At which pressure does the lattice parameter b of Ti3NbSi2Ge2 (Pmmm) come to 4.280 Å, within 0.010 Å? Calculations with r2SCAN in GPAW answer this. Runs are possible at 0, 4, 8 and 16 GPa only.

The first run, at 0 GPa, gives 4.559 Å.

The value so far is too high. Since pressure usually shortens the lattice parameters, the search moves to 8 GPa, which gives 4.411 Å.

A straight line through the two latest results meets the target near 15.1 GPa. The closest available setting is 16 GPa, which gives 4.281 Å.

With this result inside the tolerance, the search concludes after three runs.